Finding the strain along [010] under uniaxial stress that gives SiGeN2O (Cm) a target minimum direct gap

At which strain along [010] under uniaxial stress does the minimum direct gap of SiGeN2O (Cm) reach 3.473 eV, within 0.010 eV? You answer this with PBE calculations in VASP. You can run the calculation only at -1.5, 0, +1.5 and +3 %.

At 0 %, the first calculation yields 3.408 eV. That is too low, and one run does not show which way to go, so the second run uses +3 %. It gives 3.199 eV. A straight line through the two latest points meets the target at roughly -0.9 %. At -1.5 %, the nearest setting, the result is 3.477 eV. This lies within the tolerance, so the search stops.

The table below lists every run described above, in the order in which they were made.

| strain (%) | minimum direct gap (eV) |
|---|---|
| 0 | 3.408 |
| 3 | 3.199 |
| -1.5 | 3.477 |